Locating the pressure that gives FePd2Pt (Heusler) a chosen change in volume per atom

Target: a change in volume per atom of −2.962 % for FePd2Pt (Heusler), within 0.100 %. The setting varied is pressure, and each run uses EAM in LAMMPS. Runs can be performed only at 2, 4, 6 and 8 GPa.

At 2 GPa, the first result is −1.045 %.

Too high at the first, end-of-range setting. That leaves settings on one side only. The next, 6 GPa, gives −2.937 %. That is close enough to −2.962 %, and the search finishes here.